Worked exercise: using LDA in VASP, determine the pressure for which the band gap of Na3PS4 (P-42_1c) equals 1.835 eV to within 0.010 eV. The calculations can be carried out only at the following settings: 0, 1.5, 3 and 6 GPa.

Starting at 0 GPa, the result is 1.965 eV.

The opening run, at an extreme setting, gave too high a value. That leaves settings on a single side. Next is 3 GPa, with a result of 1.837 eV.

This meets the target of 1.835 eV within the tolerance, and the search ends after two runs.